Matching a wanted volume per atom within crystals that contain sulfur

I searched 12 crystals that contain sulfur for a volume per atom of 27.028 Å³, allowing 0.700 Å³ either way, calculating one candidate at a time with PET-OMat-S in UPET 0.3.1.

Each candidate is listed below with its mean atomic mass, known in advance.

| candidate | structure | mean atomic mass (u) |
|---|---|---|
| Pb4TeSe2S | P4/mmm | 143.30 |
| ZnCd4Te2Se2S | Cm | 96.02 |
| ZrTiS4 | P2_1/m | 44.56 |
| HgPbTeS | P3m1 | 141.86 |
| MnCdS2 | Cm | 57.87 |
| Li6HS2Cl | C2 | 14.22 |
| LaCrSO2 | P4/mmm | 50.99 |
| Y3AgTeSeS3 | P-6 | 75.26 |
| Fe2NiBi3S8 | R3m | 75.27 |
| ZnCrAlS4 | Imma | 38.94 |
| CdS | zinc blende | 72.23 |
| Zn2Cd2TeSeS2 | Amm2 | 78.28 |

For crystals that contain sulfur, the earlier data suggest a pattern: the mean atomic mass and the volume per atom mostly rise together. So when I needed a larger volume per atom, I looked at candidates with a higher mean atomic mass.

1. For the first candidate, LaCrSO2, I obtained 15.144 Å³.
2. The result was below the target, so the next run was ZnCd4Te2Se2S, with its higher mean atomic mass of 96.02 u. It gave 30.029 Å³.
3. A straight line through the last two results puts the target at a mean atomic mass of about 86.94 u. Of the candidates left, Zn2Cd2TeSeS2 comes nearest with 78.28 u, and it gave 26.242 Å³.

The search ended with no crystal found. From the rule I followed and the values collected so far, I expected the mean atomic mass of the wanted crystal to fall between 78.28 u and 96.02 u. No candidate left untried has a mean atomic mass in that interval. Of the crystals I did compute, Zn2Cd2TeSeS2 came closest, with 26.242 Å³.